Using r2SCAN in the unnamed code, we calculate the elastic constant C11 of 15 crystals of space group F-43m one by one until we find a value within 10.0 GPa of 141.1 GPa.

Previous calculations provide the volume per atom for every candidate:

| candidate | volume per atom (Å³) |
|---|---|
| TiAlCuW | 14.64 |
| ReTeS | 21.70 |
| TiNbRuMo | 15.57 |
| PtTeS | 25.18 |
| TiMnRhGe | 13.11 |
| Li2CdPt | 15.80 |
| Mg4HfSiO8 | 10.47 |
| NbMnAlCo | 12.89 |
| TiMnIrGe | 13.29 |
| Li2GaPt | 13.60 |
| HfMnIrGe | 14.62 |
| NbNiWMo | 15.08 |
| Si7Ge8Sn | 22.16 |
| ZrMnIrGe | 14.85 |
| TiNiWMo | 14.50 |

We rely on a trend seen earlier for crystals of space group F-43m: where the volume per atom is larger, the elastic constant C11 is mostly lower. This helps decide which candidate comes next.

First up is NbMnAlCo, with a calculated elastic constant C11 of 392.1 GPa. That is above the target, so the next candidate should have a larger volume per atom: ReTeS, whose volume per atom is 21.70 Å³. It gives 134.8 GPa. This crystal falls within the tolerance of the target, so the search ends with it.